# The density of Sn (diamond) as a function of biaxial strain in the (111) plane: locating the target

The question for Sn (diamond) is at which biaxial strain in the (111) plane its density reaches 5.56 g/cm³, within 0.01 g/cm³. We are answering it with r2SCAN+rVV10 calculations in VASP. We can carry out the calculations at -1.2, 0, +1.2 and +2.4 %, and at no other settings.

First up is the run at +2.4 %, which gives 5.47 g/cm³. Our current value is too low, and stretching a crystal usually lowers its density. That tells us which side to search, so the next setting was 0 %, giving 5.65 g/cm³.

From the last two points, a straight line hits the target at roughly +1.2 %. The closest setting on offer is +1.2 %, with a result of 5.56 g/cm³. This is close enough to the target of 5.56 g/cm³, and we stop after three runs.

The runs above are summed up in the table that follows, in the order we ran them.

| strain (%) | density (g/cm³) |
|---|---|
| 2.4 | 5.47 |
| 0 | 5.65 |
| 1.2 | 5.56 |